Here is the question. Which of these 12 films that contain lanthanum has an ionisation energy of 5.570 eV, within 0.100 eV? We calculate the ionisation energy one candidate at a time, with PBEsol in VASP 6.6.1. Earlier calculations already give the band gap for each candidate. The table shows them.

| candidate | crystal structure | film | band gap (eV) |
|---|---|---|---|
| LaScO3(100) | Pnma | 11.5 Å | 3.61 |
| LaNbO4(010) | C2/c | 17.1 Å | 3.51 |
| La2Zn2SbPO2(100) | – | 8 Å, P at the surface | 0.60 |
| LaClO(100) | P4/nmm | 10.2 Å | 4.01 |
| LaBiO4(001) | – | 10 Å, O at the surface | 0.62 |
| LaBiTeO2(101) | – | 8 Å, La at the surface | 1.20 |
| LaYO3(010) | P2_1/m | 3.8 Å | 3.21 |
| LaSbO4(010) | Pbcn | 19.4 Å | 2.73 |
| LaGaO3(001) | Pnma | 8.3 Å | 2.67 |
| La2Zn2SbAsO2(100) | – | 8 Å, As at the surface | 0.73 |
| LaTaN2O(110) | Fmmm | 5.6 Å | 1.98 |
| La2LuYO6(11-20) | P3m1 | 3.8 Å | 2.91 |

Among films that contain lanthanum, earlier results link the two properties. A larger band gap mostly comes with a higher ionisation energy. That guides the next choice.

First up is LaSbO4(010), which gives 5.322 eV. Below target. We go to La2LuYO6(11-20), with its larger band gap of 2.91 eV, and get 4.464 eV. The result for La2LuYO6(11-20) moved away from the target. That goes against the rule of thumb. So the band gap is not all that matters. We fell short. So we pick LaClO(100), which has a larger band gap of 4.01 eV. The result is 5.549 eV. That is close enough to the target. This crystal is the one, and it took three runs to find.